Volume per atom of ZrRu (CsCl type) as a function of pressure

Calculations with revPBE in SIESTA 5.4.2 are used to find a suitable pressure for ZrRu (CsCl type). The target is a volume per atom of 17.28 Å³. The tolerance is 0.08 Å³. The available settings are limited to 0, 5, 10 and 20 GPa.

A first calculation is made at 20 GPa. It returns 16.19 Å³.

The current value is too low. It is known that pressure lowers the volume per atom. The search therefore moves to 5 GPa, which gives 17.28 Å³.

This value lies within the tolerance. The search is complete after two runs.